The aim is the biaxial strain in the (001) plane giving Si9Ge5 (C2) a volume per atom of 21.96 Å³, within 0.05 Å³, found by PBE calculations in GPAW. Results are available solely for -0.8, 0, +0.8 and +1.6 %.

At 0 % the result is 21.62 Å³. The value so far is too low. Since stretching a crystal usually gives it more volume, the next run uses +1.6 %, which gives 22.12 Å³. By a straight line through the two latest runs, the target lies at about +1.09 %, so +0.8 % is next, giving 21.87 Å³. The target of 21.96 Å³ lies between the results for the adjacent settings +0.8 % and +1.6 %, neither of which is within the tolerance. The search therefore ends without a match. The nearest result, 21.87 Å³, belongs to +0.8 %, and linear interpolation places the target at about +1.09 %.